# Finding the biaxial strain in the plane normal to [001] that gives Ga2O3 (corundum) a chosen minimum direct gap

The question is which biaxial strain in the plane normal to [001] gives Ga2O3 (corundum) a minimum direct gap of 2.5 eV, with a tolerance of 0.1 eV. Runs with PBEsol in the unnamed code settle it. The calculations cover only the settings 0, +0.75, +1.5, +2.25 and +3 %.

The search opens with a run at 0 %. It yields 3.0 eV. An extreme setting starts the search, and its result exceeds the target. This leaves candidates on one side only. Among them, +1.5 % comes next and gives 2.7 eV. A straight line through the two latest runs meets the target near +2.50 %. The closest setting on offer is +2.25 %. It returns 2.5 eV. With this value inside the tolerance, the search stops. It takes three runs in all.

The runs discussed so far are summarised in the following table, in chronological order.

```
strain (%)  minimum direct gap (eV)
0                               3.0
1.5                             2.7
2.25                            2.5
```